**Picking, from crystals that contain yttrium, a crystal with a chosen density**

We are given 9 crystals that contain yttrium and need one with a density of 5.08 g/cm³, to within 0.10 g/cm³. Candidates are calculated one by one using r2SCAN in the unnamed plane-wave code.

The mean atomic mass of each candidate is already known and listed below.

| candidate | mean atomic mass (u) |
|---|---|
| YAl3 (Cu3Au type) | 42.46 |
| YAl6GaO12 (P1) | 25.63 |
| YInPt2Sb (P4/nmm) | 143.13 |
| YH2F (P6/mmm) | 27.48 |
| LaY4As5 (R-3m) | 86.91 |
| Y2Hf2O7 (C2/m) | 58.80 |
| La2YAlO6 (P4/mmm) | 48.97 |
| Li2YB2C (I4/mmm) | 22.74 |
| Y2Si2O7 (P2_1/m) | 31.45 |

Here we rely on earlier results for crystals that contain yttrium, in which a higher mean atomic mass mostly goes together with a higher density.

For YInPt2Sb, the first candidate, the result is 10.62 g/cm³.

Too high, then. Next is La2YAlO6, whose mean atomic mass of 48.97 u is lower, and it yields 6.06 g/cm³.

A straight line through the last two results puts the target at a mean atomic mass of about 28.73 u. Of the remaining candidates, YH2F (27.48 u) comes nearest and gives 3.29 g/cm³.

From a linear estimate, the target corresponds to a mean atomic mass near 41.37 u. The closest remaining crystal is YAl3, at 42.46 u, and its result is 3.69 g/cm³.

Here the search ends without a result. By the rule that guided it and the outcome of the four runs, the wanted mean atomic mass lies between 42.46 u and 48.97 u. Since none of the untried candidates falls in that interval, there is nothing left to compute. The closest value obtained was 6.06 g/cm³, for La2YAlO6.